Target: a mean nearest-neighbour distance of 2.179 Å within 0.030 Å, among 16 crystals that contain boron. Each candidate is calculated in turn with PBEsol in VASP 6.6.1. The candidates with their known mean atomic mass:

| candidate | mean atomic mass (u) |
|---|---|
| B2SbN (P3m1) | 39.3 |
| Nb4BCS2 (P-3m1) | 57.3 |
| Sc4AlBN6 (P3m1) | 25.1 |
| HfTiTaNbB8 (Pmmm) | 48.9 |
| GaB2SbP2 (P3m1) | 45.8 |
| AlB3Sb4 (P-43m) | 68.3 |
| AlB3PN3 (Cm) | 16.6 |
| AlB3N4 (P3m1) | 14.4 |
| MnCoB (Cm) | 41.6 |
| B3Sb2As (I-4m2) | 58.5 |
| GaBAs2 (R-3m) | 57.6 |
| In3BN4 (R-3m) | 51.4 |
| InBH4S (F-43m) | 23.1 |
| B5As2P3 (C2) | 29.7 |
| Ta3B2 (P4/mbm) | 112.9 |
| InBSbN (R3m) | 65.3 |

In earlier results for crystals that contain boron, mean atomic masses and mean nearest-neighbour distances mostly rise together: a higher mean atomic mass usually means a larger mean nearest-neighbour distance. This guides the choice.

GaB2SbP2 first. Its mean nearest-neighbour distance comes out as 2.112 Å. Below the target, so a higher mean atomic mass is tried next. In3BN4, at 51.4 u, gives 2.174 Å. Close enough to 2.179 Å, so this is the crystal sought.